At which share of Se replaced by Te does the entropy at 298 K of BaSe (rock salt) reach 50.48 J/(K·mol of atoms), within 0.20 J/(K·mol of atoms)? We answer this with PET-OMAD-S calculations in UPET. Runs are only possible at the following settings: 0, 25, 50, 75 and 100 %.

We start at 0 %, which gives 46.68 J/(K·mol of atoms).

With the first run already at an end of the range and its value too low, there was just one direction left to go. Moving that way to 25 % gave 48.27 J/(K·mol of atoms).

A straight line through the last two runs reaches the target at about 60 %. The nearest available setting is 50 %, which gives 49.52 J/(K·mol of atoms).

A linear estimate from the last two results puts the target near 69 %. We therefore run at 75 %, the closest available setting, and obtain 50.49 J/(K·mol of atoms).

The result falls within the tolerance, which completes the search in four runs.